### Finding the pressure that gives ZrMoS4 (P2/m) a target density

The task is to find the pressure at which the density of ZrMoS4 (P2/m) reaches 4.761 g/cm³, within 0.030 g/cm³. Each run is a rev-vdW-DF2 calculation in VASP 6.6.1. Runs are available only at the following settings: 0, 2, 4 and 8 GPa.

Starting at 0 GPa, the run returns 4.510 g/cm³. It is known that pressure raises the density. As the value so far is too low, 2 GPa is the appropriate next setting. It yields 4.700 g/cm³. The last step was in the right direction but short of the target. The run at 4 GPa yields 4.851 g/cm³. Between 2 GPa and 4 GPa the result passes the target of 4.761 g/cm³, but both values stay outside the tolerance and no further setting is available. The best result is 4.700 g/cm³, at 2 GPa. A straight line through the two results reaches the target at about 2.8 GPa.